This search asks which of 10 films that contain lutetium has an ionisation energy of 5.371 eV, within 0.100 eV. We calculate the ionisation energy with HSE06@PBE in GPAW, one candidate at a time. We take the crystal structures from relaxations carried out with r2SCAN.

Earlier calculations supply these values of the band gap for the candidates:

| candidate | crystal structure | film | band gap (eV) |
|---|---|---|---|
| LuPO4(110) | I4_1/amd | 9.6 Å | 6.48 |
| LaLuO3(11-20) | P3m1 | 3.7 Å | 4.38 |
| LuAgSe2(001) | P2_12_12_1 | 13.4 Å | 2.29 |
| LuInO3(0001) | R-3 | 9.8 Å | 3.68 |
| KLuS2(11-20) | R-3m | 8.0 Å | 3.66 |
| LuOF(0001) | R-3m | 18.6 Å | 6.19 |
| Lu2S3(0001) | R-3c | 6.0 Å | 3.00 |
| NaLuS2(11-20) | R-3m | 7.7 Å | 3.67 |
| CsLuS2(11-20) | R-3m | 5.9 Å | 2.83 |
| LuYO3(11-20) | P3m1 | 7.3 Å | 4.28 |

Earlier results for films that contain lutetium show that those with a larger band gap mostly have a higher ionisation energy. This guides the choice among the candidates.

For LuOF(0001), the first candidate, the calculation yields 7.859 eV. To bring the value down, the next candidate is KLuS2(11-20), with a smaller band gap of 3.66 eV. It gives 5.432 eV. That matches the target of 5.371 eV within the tolerance, and the search ends after two runs.